The biaxial strain in the (010) plane required for a chosen band gap in Mg2CdHgTe4 (Cm)

The band gap of Mg2CdHgTe4 (Cm) depends on the biaxial strain in the (010) plane. We seek the setting that gives 1.73 eV, within 0.02 eV, using calculations with GLLB-SC in GPAW 26.7.0. The structures on which these results rest had been relaxed with PBE beforehand. Runs may be carried out at -1, 0, +1 and +2 %, and at no other settings.

Starting at +2 %, we obtain 1.58 eV. The first run was placed at one end of the range of settings, and its result came out too low. Only settings on one side are left to try, so the search moves to +1 %, which gives 1.69 eV. Since the last step moved toward the target without reaching it, we continue to 0 %, where the result is 1.79 eV. The settings 0 % and +1 % are neighbours, and their results bracket the target of 1.73 eV. Neither result, however, lies within the tolerance. The closer of the two is +1 %, with 1.69 eV. A straight line between the two results reaches the target at about +0.6 %.